Setting the volume per atom of Si3Ge5Sn2 (R3m) by varying the strain along [0001] under uniaxial stress

We search for the strain along [0001] under uniaxial stress that sets the volume per atom of Si3Ge5Sn2 (R3m) to 25.201 Å³ within 0.020 Å³. Each run uses PBE in GPAW 26.7.0. Calculations are available only at -1.5, -0.75, 0, +0.75 and +1.5 %.

The first run, at 0 %, gives 25.064 Å³. The current result is too low. It is known that stretching a crystal usually gives it more volume. This points to +1.5 %, which yields 25.300 Å³. The last two runs define a straight line. This line meets the target at about +0.87 %. We use +0.75 %, the nearest available setting, and obtain 25.193 Å³. The search is complete after three runs, as this result lies within the tolerance.